Problem: find one of 14 crystals of space group C2/m with a transverse speed of sound of 4.2 km/s, allowing 0.1 km/s. Calculations use PBEsol in VASP, one candidate at a time. The volume per atom of each candidate is known from earlier calculations and is listed below.

```
candidate   volume per atom (Å³)
HfSi2GeO8                   9.34
TiZnO3                     11.54
Lu2ScAlO6                  11.03
Ca2BiSbO6                  13.92
Y2InCu3O6                  14.67
Si2GePbO8                   9.64
Al5Ni                      14.64
Ca6AsP2I3                  29.05
Zr4CN3                     12.05
Mg2TiGeO6                   9.41
Sc3InN4                    11.54
Al2O3                       9.43
GaIn2Cu3O6                 12.73
Na3YIn2S6                  21.24
```

Earlier results for crystals of space group C2/m show that those with a larger volume per atom mostly have a lower transverse speed of sound. This guides the choice of the next candidate. For GaIn2Cu3O6, the first candidate, the calculation gives 2.6 km/s. The result is below target, so a smaller volume per atom is called for. HfSi2GeO8 has 9.34 Å³ and comes out at 4.7 km/s. From the last two results, a linear estimate gives a volume per atom of roughly 10.15 Å³. Among the candidates left, Si2GePbO8 is nearest with 9.64 Å³. The result is 4.3 km/s. The result meets the target of 4.2 km/s, so this is the crystal that was looked for.